Here the target is a median optical transition energy of 11.4 eV, within 0.4 eV. There are 15 crystals that contain oxygen to choose from. We work through them one at a time with TASK in VASP 6.6.1. The calculations used structures already relaxed with a different method, HSE06. From earlier calculations we have the band gap of all candidates. The table lists them.

```
candidate         structure  band gap (eV)
PbTiO3                 P4mm            2.9
BaO               NiAs type            4.0
YAlO3      cubic perovskite            4.2
Mg5HgO6               P-6m2            0.7
LaYAl2O6             P4/mmm            4.5
Ca2GeO4              I4/mmm            5.0
TiSnO3                 P4mm            1.8
Ba2TaBiO6              C2/m            3.5
LaAlO3     cubic perovskite            4.9
MgSiO3                  R-3            8.9
Ba2SnO4              I4/mmm            4.3
Mg5ZnO6               P-6m2            4.5
Ti2SnPbO6              I4mm            2.0
Mg5CdO6               P-6m2            3.2
MgSiO3                 Cmcm            7.6
```

Earlier work on crystals that contain oxygen helps here. In those crystals, the median optical transition energy mostly rises as the band gap rises. So we pick candidates accordingly.

We begin with Ti2SnPbO6. It gives 7.6 eV.

That is too low. So we pick a crystal with a larger band gap: LaAlO3, whose band gap is 4.9 eV. It gives 10.8 eV.

Drawing a straight line through the last two results suggests a band gap of about 5.4 eV. Next is Ca2GeO4, which comes nearest with 5.0 eV. It returns 11.5 eV.

So this crystal is the one sought. We stop here.